We want the volume per atom of LiNbO3 (R3c) to come to 10.441 Å³, give or take 0.010 Å³, and we look for the biaxial strain in the (10-10) plane that does this. Each run is a PBEsol calculation in VASP. Only -1.5, -1, -0.5 and 0 % can be chosen as settings for a run.

Our first calculation is at -1 %. It gives 10.367 Å³.

So far the result is too low. We know that stretching a crystal usually gives it more volume, and this tells us which side to move to. The next setting is -0.5 %, and it gives 10.436 Å³. With this, we are within the tolerance of the target, and no further runs are needed.